### Crystals that contain cadmium: looking for a suitable density

Here is the search for a density of 4.8 g/cm³, within 0.1 g/cm³, among 13 crystals that contain cadmium. The density was calculated for one candidate at a time, with PBE in CP2K.

The mean atomic mass of every candidate is already known and is listed below.

```
candidate          mean atomic mass (u)
CdSiGeSnO7 (P1)                   40.35
Cd4Se3S (Pm)                      89.83
MgCdSi (I-4m2)                    54.93
Zn2Cd2SeS3 (P3m1)                 66.34
CdTe (wurtzite)                  120.00
Cd3Se2S (P3m1)                    87.87
Cd7Se5S2 (Immm)                   88.99
Cd4SeS3 (Cm)                      78.10
BaCd2Sb2 (P-3m1)                 121.13
Cd3HgSe2S2 (P3m1)                 94.99
Zn4CdTe2Se2S (Cm)                 81.91
MnCdSe2 (P-3m1)                   81.32
CdTe (NiAs type)                 120.00
```

For crystals that contain cadmium, previous results suggest that where the mean atomic mass is higher, the density is mostly higher too. I let that guide the search. Zn4CdTe2Se2S was calculated first and gave a density of 5.1 g/cm³. Too high, so I moved to a crystal with a lower mean atomic mass, namely Zn2Cd2SeS3 (66.34 u), which gave 4.6 g/cm³. A straight line through the last two results puts the target at a mean atomic mass of about 72.57 u. Of those left, Cd4SeS3 comes nearest with 78.10 u, and it gave 4.8 g/cm³. So this is the crystal in question, and the search ended after three runs.